Here the aim is to find, among 10 crystals that contain aluminium, one with an electronic permittivity of 4.90, within 0.20. The calculations use r2SCAN+D4 in the unnamed code and cover one candidate at a time.

Earlier calculations give the band gap for every candidate. They are listed below.

| candidate | structure | band gap (eV) |
|---|---|---|
| InAlN2 | P-4m2 | 1.6 |
| AlAgSiS4 | I-4 | 3.4 |
| Al3BN4 | P-43m | 4.0 |
| Al3BP4 | P-43m | 1.3 |
| LiAlS2 | P6_3/mmc | 2.4 |
| MgAlGaSe4 | I-4 | 3.0 |
| Al3InN4 | P-43m | 3.1 |
| AlGaCu2S4 | I-4 | 1.8 |
| Al4AsP3 | Amm2 | 1.7 |
| Al3BAs4 | P-43m | 0.8 |

The choice is guided by earlier results. For crystals that contain aluminium, those with a larger band gap mostly show a lower electronic permittivity. The search begins with Al4AsP3, which gives 7.52. The value is too high. So the search moves to a larger band gap. The next candidate is Al3InN4 (3.1 eV), which gives 4.86. This crystal fits. Two runs were made in all.